We searched 14 crystals of space group C2/m for a crystal whose minimum direct gap equals 3.699 eV to within 0.100 eV, calculating one candidate at a time with r2SCAN in VASP. The geometries used here were taken from earlier relaxations with PBEsol.

The search was guided by the known mean atomic mass of each candidate, given in the table below.

```
candidate   mean atomic mass (u)
Si3SnO8                       28
Y6ScInN8                      50
Y2Sc3N5                       38
Li5NbO5                       19
LaTa3O9                       64
Pb5TeSe4                     148
SiSn3O8                       43
ScAlCu2O4                     33
Y6ScGaN8                      48
NaTlSb2Te4                   123
Mg2ZnCdO4                     36
Pb4Te2SeS                    149
MgZn6O7                       38
Y6ScAlN8                      45
```

Earlier results for crystals of space group C2/m showed that those with a higher mean atomic mass mostly had a smaller minimum direct gap. This guided the choice of candidates.

1. The first candidate was SiSn3O8, for which the minimum direct gap came out as 2.046 eV.
2. The next candidate, Li5NbO5, was chosen for its lower mean atomic mass of 19 u, because the previous value was too low. It gave 3.674 eV.

This crystal met the requirement, and the search ended after two runs.